The question is at which biaxial strain in the (100) plane the minimum direct gap of TaNb2VO10 (Amm2) reaches 1.686 eV, to within 0.020 eV. Calculations with CP2K at the PBE level are used to answer it. All structures had been relaxed beforehand at the PBEsol level. Calculations are, however, available only at -1, 0, +1 and +2 %, so the answer must be drawn from these settings alone.

We begin at 0 %, which gives 1.890 eV. To learn how the value responds, a second calculation is carried out at +2 %, the first having come out too high. It yields 1.681 eV. As this is within the tolerance of the target, the search is complete, having required two runs in all. Interpolation indicates that exactly 1.686 eV lies at about +1.95 %.